## Looking for a target band gap among crystals of space group R-3

Goal: among 12 crystals of space group R-3, find one whose band gap is 5.648 eV, allowing 0.200 eV either way. We run HSE06 in the unnamed code for one candidate at a time. The table below gives the mean atomic mass of each candidate, which is known beforehand.

```
candidate  mean atomic mass (u)
CoPtF6                       46
CoPtH6                       33
MnSnO3                       44
CuAg5Sn6                    110
MgGeO3                       29
CdGeO3                       47
HfCdO3                       68
Sc6TeO12                     31
Ni5AuSn6                    100
InAsF6                       38
La2AlInO6                    52
InPF6                        32
```

In earlier results for crystals of space group R-3, the crystals with a smaller band gap were mostly the ones with a higher mean atomic mass, so we use the mean atomic mass to guide the search. The first candidate, CdGeO3, gives 3.379 eV. To bring the value up, we choose a crystal with a lower mean atomic mass, namely MgGeO3 (29 u). The result is 6.004 eV. Drawing a straight line through the last two points, the target should be near a mean atomic mass of 31 u. We take Sc6TeO12 (31 u), the nearest one left, and get 5.571 eV. This is close enough to the target of 5.648 eV, so the search ends with this crystal after three runs.